Picking a crystal with a given shear modulus from crystals that contain tungsten

We are looking for a crystal among 12 crystals that contain tungsten with a shear modulus of 43.9 GPa, give or take 4.0 GPa. Each candidate is calculated in turn with PET-MAD-S 1.6 in UPET. Here is the volume per atom of each candidate, taken from earlier calculations.

| candidate | volume per atom (Å³) |
|---|---|
| WMoSiN (Pmm2) | 12.76 |
| Cs2TiWI6 (P-3m1) | 37.19 |
| CaWO4 (I4_1/amd) | 15.08 |
| TiIr4RuW2 (Pmm2) | 14.70 |
| Nb2W3Mo (P3m1) | 16.57 |
| Zr3WO8 (P1) | 11.36 |
| ZrWN2 (P-6) | 11.77 |
| W6Mo (C2/m) | 15.91 |
| K2ZrWS6 (P4/mmm) | 23.30 |
| W2MoO9 (Cmmm) | 14.90 |
| Al5PtW2 (P4/mmm) | 15.12 |
| Nb3WSi2 (C2) | 15.76 |

To choose among the candidates, we lean on earlier results for crystals that contain tungsten. In those, a larger volume per atom mostly came with a lower shear modulus.

The first candidate is ZrWN2, and its shear modulus comes out as 151.4 GPa. To bring the value down, we choose a crystal with a larger volume per atom, namely Cs2TiWI6 (37.19 Å³). The result is 10.8 GPa. The result is below the target, so we move to a smaller volume per atom and try K2ZrWS6, at 23.30 Å³. It gives 41.4 GPa. The result falls inside the tolerance, so this crystal is the one we were after.